Matching a required elastic constant C11 within crystals of space group R3m that contain carbon

This entry records a search among 9 crystals of space group R3m that contain carbon for one with an elastic constant C11 of 153.67 GPa, within 10.00 GPa. Candidates are calculated one after another with PET-MAD-S 1.6, using UPET.

For reference, the table below lists the formation energy of every candidate from previous calculations.

| candidate | formation energy (eV/atom) |
|---|---|
| Si7C3 | 0.19 |
| Si4PbC5 | 0.20 |
| TaSi7C8 | -0.26 |
| HfTiC | -0.73 |
| SiSn3C | 0.59 |
| Si5Sn3C6 | 0.78 |
| GePb3C4 | 1.30 |
| TiTa2NbC4 | -0.83 |
| Y2Hf3PC4 | -0.92 |

In earlier results for crystals of space group R3m that contain carbon, those with a higher formation energy have mostly had a lower elastic constant C11. This trend, which holds for crystals of space group R3m that contain carbon, is used to guide the choice.

The first calculation, for GePb3C4, gives an elastic constant C11 of 140.17 GPa.

Since this lies below the target, the next candidate is Si5Sn3C6, with a lower formation energy of 0.78 eV/atom. It gives 159.12 GPa.

This crystal is therefore the one that was looked for, and no further candidates need checking.